**Tuning the mean nearest-neighbour distance of PbSe (CsCl type) by pressure**

This protocol describes a search for the pressure at which the mean nearest-neighbour distance of PbSe (CsCl type) equals 3.18 Å within 0.01 Å. All runs use PBEsol in VASP 6.6.1. Each run must use one of the settings 0, 2, 4 and 6 GPa. Other settings are not available.

We begin with 0 GPa, which yields 3.21 Å.

Known from physics: pressure usually brings the atoms closer together. With the current value too high, the search moves to 2 GPa and obtains 3.18 Å.

Since this value is within the tolerance, we stop here, after two runs.